The problem is to find the biaxial strain in the (010) plane at which the band gap of HfTi3O8 (Cmmm) reaches 1.934 eV, within 0.007 eV. Calculations with PBEsol in Quantum ESPRESSO are used to answer it. Runs may be carried out at -1.5, -0.75, 0, +0.75 and +1.5 %, and at no other settings.

The calculation at 0 %, our starting point, gives 2.005 eV. This is too high. With a single run the direction is not yet known, so a second run is made at +0.75 %. It gives 1.970 eV. A straight line through the last two runs reaches the target at about +1.52 %. The nearest available setting is +1.5 %, which gives 1.934 eV. The result is within the tolerance, so the target of 1.934 eV is met and no further runs are needed.